The goal is a density of 6.17 g/cm³, within 0.01 g/cm³, for Sr2ZrHfO6 (P2_1/c). The setting to adjust is the biaxial strain in the (001) plane, and each run uses MACE-MPA-0 in MACE 0.3.16. Runs can only be set up at the following settings: 0, +0.8, +1.6 and +2.4 %.

We start at +1.6 % and obtain 6.23 g/cm³. So far the result is too high, and it is known that stretching a crystal usually lowers its density. The search therefore continues with +2.4 % and obtains 6.17 g/cm³. Since this is within the tolerance, no further runs are needed. In total the search took two runs.